# GaNi2As (Pmc2_1): setting the mean nearest-neighbour distance by way of the biaxial strain in the (001) plane

Here the task is to find which biaxial strain in the (001) plane gives GaNi2As (Pmc2_1) a mean nearest-neighbour distance of 2.332 Å, within 0.001 Å, and PBEsol calculations in VASP do the work. Now, runs can be done at -2, -1, 0, +1 and +2 %, but not at any other setting.

We start at 0 %, which gives 2.329 Å. What we have so far is too low. Physics helps here: stretching a crystal usually moves its atoms apart. Following that, the next setting is +2 %, and it gives 2.336 Å. Following a straight line through the last two results lands us near +0.9 %. Running at the closest setting, +1 %, we get 2.332 Å. So we have hit the target of 2.332 Å within the tolerance, and it took three runs in total.